**TiTaSi3Ge (C2): solving for the pressure at a given lattice parameter a**

The task is to find the pressure that puts the lattice parameter a of TiTaSi3Ge (C2) at 4.7949 Å, with a tolerance of 0.0030 Å. We calculate with PBEsol, using GPAW. The available settings are 0, 1.5, 3, 4.5 and 6 GPa. There are no runs at any other setting.

At 0 GPa, the result is 4.8232 Å.

Current value: too high. The physics says that pressure usually shortens the lattice parameters, so the next setting is 1.5 GPa, and it yields 4.8089 Å.

Draw a straight line through the last two points: it hits the target near 3.0 GPa. We take 3 GPa, the closest setting, and get 4.7951 Å.

4.7951 Å at 3 GPa: on target. In total, three runs.